We ask which of 12 crystals of space group R3m has a maximum zone-centre phonon frequency without LO shift of 248.99 cm⁻¹, within 9.00 cm⁻¹. The maximum zone-centre phonon frequency without LO shift is calculated with r2SCAN+D3(BJ) in the unnamed code, one candidate at a time.

The volume per atom of every candidate is already known from earlier calculations and is collected below.

```json
[
  {"candidate": "NbTe2", "volume per atom (Å³)": 26.88},
  {"candidate": "WSe2", "volume per atom (Å³)": 20.56},
  {"candidate": "Al4GaP5", "volume per atom (Å³)": 20.24},
  {"candidate": "ScSbTeSe2", "volume per atom (Å³)": 27.12},
  {"candidate": "WS2", "volume per atom (Å³)": 17.96},
  {"candidate": "NbSe2", "volume per atom (Å³)": 22.03},
  {"candidate": "Al2AsP", "volume per atom (Å³)": 21.41},
  {"candidate": "Ga2AsP", "volume per atom (Å³)": 21.17},
  {"candidate": "WO2", "volume per atom (Å³)": 11.38},
  {"candidate": "ZrSe2", "volume per atom (Å³)": 25.46},
  {"candidate": "TaS2", "volume per atom (Å³)": 19.42},
  {"candidate": "GaAlP2", "volume per atom (Å³)": 20.44}
]
```

For crystals of space group R3m, earlier results indicate that the maximum zone-centre phonon frequency without LO shift is mostly lower where the volume per atom is larger. This relation helps in choosing which candidate to try. For WS2, the first candidate, the calculated maximum zone-centre phonon frequency without LO shift is 439.22 cm⁻¹. Since the value is too high, we move to a crystal with a larger volume per atom, namely ZrSe2 at 25.46 Å³. Its result is 253.12 cm⁻¹. This crystal is therefore the one being looked for, and the search stops.